We look for the pressure that gives LiAl (Fd-3m) a mean nearest-neighbour distance of 2.54 Å, within 0.01 Å, using LDA calculations in SIESTA 5.4.2. Runs can only be set up at the following settings: 0, 5, 10, 15 and 20 GPa.

We start at 20 GPa and obtain 2.51 Å.

So far the result is too low, and it is known that pressure usually brings the atoms closer together. The search therefore continues with 15 GPa and obtains 2.54 Å. That is close enough to 2.54 Å to lie within the tolerance, so the search stops after two runs.